For 9 crystals that contain oxygen, the mean nearest-neighbour distance is calculated successively with r2SCAN+rVV10 in VASP 6.6.1 until one is found with a value of 2.01 Å, within 0.03 Å.

The candidates and their known values of the mean atomic mass are presented in the following table.

```
candidate     structure  mean atomic mass (u)
BAsO4               I-4                  25.0
SnO2               Pa-3                  50.2
Cu2O       antifluorite                  47.7
Ge2OF2             C2/m                  39.9
ZnCdO2              R3m                  52.4
PdP6H12O4          C2/m                  16.0
CuO2               Fmmm                  31.8
Lu2MgO4          I4/mmm                  62.6
Ba2HfNbO6        P4/mmm                  64.2
```

The choice of candidates rests on earlier findings for crystals that contain oxygen, according to which their mean atomic masses and mean nearest-neighbour distances mostly increase together.

1. For Ba2HfNbO6, the first candidate, the mean nearest-neighbour distance is found to be 2.22 Å.
2. The value lies above the target. The next candidate is therefore ZnCdO2, with a lower mean atomic mass of 52.4 u, and its calculation yields 2.01 Å.

This crystal thus satisfies the condition of the search, which ends here.